The task: find which of 13 crystals that contain aluminium reaches a band gap of 4.48 eV, within 0.20 eV, calculating one candidate at a time with HSEsol in VASP. Relaxation of the structures was done separately, with PBEsol.

Each candidate comes with a known mean atomic mass, listed below.

<table>
<tr><th>candidate</th><th>structure</th><th>mean atomic mass (u)</th></tr>
<tr><td>AlGaSbN</td><td>Pmm2</td><td>58.1</td></tr>
<tr><td>ScAlO3</td><td>R32</td><td>24.0</td></tr>
<tr><td>AlGaO3</td><td>R-3</td><td>28.9</td></tr>
<tr><td>Sc3AlN4</td><td>R-3m</td><td>27.2</td></tr>
<tr><td>AlInCu2O4</td><td>C2/m</td><td>41.6</td></tr>
<tr><td>AlN</td><td>zinc blende</td><td>20.5</td></tr>
<tr><td>AlAs</td><td>zinc blende</td><td>51.0</td></tr>
<tr><td>LaAlSi</td><td>I4_1md</td><td>64.7</td></tr>
<tr><td>AlP</td><td>zinc blende</td><td>29.0</td></tr>
<tr><td>AlGaAsN</td><td>P3m1</td><td>46.4</td></tr>
<tr><td>AlInO3</td><td>P6_3/mmc</td><td>38.0</td></tr>
<tr><td>Al2GaInO6</td><td>R3</td><td>33.5</td></tr>
<tr><td>ZrAl2PbO6</td><td>P4/mmm</td><td>44.8</td></tr>
</table>

In earlier results for crystals that contain aluminium, mean atomic mass and band gap mostly move in opposite directions, a higher mean atomic mass coming with lower values of band gap. The next candidate is chosen accordingly.

Calculated first, AlGaAsN gives 0.00 eV. The value is too low, so AlN is tried next for its lower mean atomic mass of 20.5 u. It gives 4.48 eV. That meets the target of 4.48 eV, and the search stops after two runs.